Goal: a minimum direct gap of 3.919 eV for AgBr (rock salt), within 0.010 eV, by tuning the pressure. Calculations: G0W0@PBE in VASP 6.6.1. The structures are not relaxed at this level. I took them from an r2SCAN relaxation done beforehand. For this, I am restricted to runs at 0, 1, 2 and 4 GPa.

Run 1 at 0 GPa: 3.691 eV. My starting point was already at the end of the range, and the result there was too low. That leaves only one direction to go, so the next run was 1 GPa, which gave 3.749 eV. The last two runs, joined by a straight line, point to about 3.9 GPa. The closest I can take is 4 GPa, which gives 3.926 eV. Close enough to 3.919 eV. Search done.